Among 10 crystals of space group Fm-3m, we look for one with a mean nearest-neighbour distance of 2.2633 Å, within 0.0400 Å, calculating the mean nearest-neighbour distance with r2SCAN in VASP for one candidate at a time. We start from the mean atomic mass, known in advance for all candidates:

```
candidate   mean atomic mass (u)
LaAl2FeO6                   34.5
CsRbCd2Br6                  92.3
Na2NbBiO6                   44.4
K2LiScCl6                   34.3
Rb2NbVO6                    41.1
Ag3Pb                      132.7
Cs3As                      118.4
Sr2LaHfO6                   58.9
Tl2SnBr6                   111.9
TiCd2SiO6                   39.7
```

Earlier results for crystals of space group Fm-3m show that those with a higher mean atomic mass mostly have a larger mean nearest-neighbour distance, and we use this to guide the choice among them.

The search starts with Rb2NbVO6, which gives 2.1069 Å.

This is too low, so we turn to a crystal with a higher mean atomic mass: Sr2LaHfO6, whose mean atomic mass is 58.9 u. It gives 2.2712 Å.

This is close enough to 2.2633 Å to satisfy the tolerance, and we take this crystal as the result.